## Finding the biaxial strain in the plane normal to [001] that gives Si (diamond) the volume per atom we want

The question here is simple: which biaxial strain in the plane normal to [001] gives Si (diamond) a volume per atom of 19.23 Å³, to within 0.05 Å³? We answer it step by step with LDA calculations in the unnamed plane-wave code. You cannot pick any setting you like, though. A run can be carried out at -3, -2.5, -2, -1.5, -1, -0.5, 0, +0.5, +1, +1.5, +2, +2.5 and +3 % only.

The first run, at 0 %, gives 19.71 Å³.

At the moment the value is too high. It helps to recall that stretching a crystal usually gives it more volume. Following this, we choose -3 %, and the result is 18.98 Å³.

A linear estimate from the last two runs points to about -1.97 %. The nearest setting we can use is -2 %, and it gives 19.23 Å³.

This lies within the tolerance, so the search is finished after three runs.